The aim is to find the share of S replaced by Se at which CuAg2C3S3N3 (Cm) has a lattice parameter a of 7.4988 Å, to within 0.0200 Å. Calculations use r2SCAN in the unnamed code. The choice of setting is limited to 0, 33.3, 66.7 and 100 %.

The search begins at 0 %, which gives 7.0830 Å. The first run used a setting at one end of the range. Its result was too low. Only settings on one side remain, so the next run uses 33.3 %. It gives 7.2590 Å.

A linear estimate from the last two runs puts the target near 79 %. We run at 66.7 %, the closest setting, and get 7.3219 Å. The last step went the right way but not far enough. The next run is at 100 %. It gives 7.4981 Å. This lies within the tolerance. The search stops here, after four runs.